We want to find the pressure that brings the mean nearest-neighbour distance of Y2PF3 (Cmmm) to 2.2524 Å, with a tolerance of 0.0020 Å, using PBEsol calculations in VASP 6.6.1. Only the settings 0, 2, 4 and 6 GPa are open to calculation, so the search proceeds over this list alone.

A first calculation at 2 GPa yields 2.2356 Å. At this stage the value is too low. It is known that pressure usually brings the atoms closer together, and so the setting 0 GPa should bring the value closer to the target. The run gives 2.2533 Å. This is within the tolerance of the target, so the search ends here.